The target for HfRuMoN3 (I4mm) is a density of 11.207 g/cm³, within 0.040 g/cm³. The setting to find is the pressure, and PBEsol calculations in VASP 6.6.1 are used for it. The choice is limited to 0, 4, 8 and 16 GPa. Settings in between can't be run.

The first run, at 0 GPa, gives 10.867 g/cm³.

So far the result is too low. We know that pressure raises the density. That points to 8 GPa, which gives 11.226 g/cm³.

This meets the target, and we stop.